Adjusting the biaxial strain in the (001) plane until BN (zinc blende) has the wanted strain normal to the plane

For BN (zinc blende), I look for the biaxial strain in the (001) plane at which the strain normal to the plane comes to 1.1 %, within 0.1 %, using GFN1-xTB in tblite 0.8.0. The available runs cover -2, -1, +1 and +2 %, with nothing in between.

My first run is at -1 %. It gives 0.6 %. At this point the result is too low, and a crystal that is stretched in a plane usually gets thinner across it. That points to -2 %, and the run there gives 1.1 %. That result is close enough to 1.1 %, and the search ends after two runs.